### Finding the biaxial strain in the (10-10) plane that gives Ga6As5P (P3m1) the wanted density

The question is simple to state: what biaxial strain in the (10-10) plane gives Ga6As5P (P3m1) a density of 5.39 g/cm³, to within 0.02 g/cm³? Calculations with PET-OMAD-S+D3(BJ) in UPET provide the answer. I can only run the calculation at the following settings: -2.4, -1.2, 0, +1.2 and +2.4 %.

A run at 0 % comes first, and it yields 5.29 g/cm³. My result is too low at this point. Since stretching a crystal usually lowers its density, the next setting should be -1.2 %. It gives 5.38 g/cm³. This is within the tolerance, so the search ends here.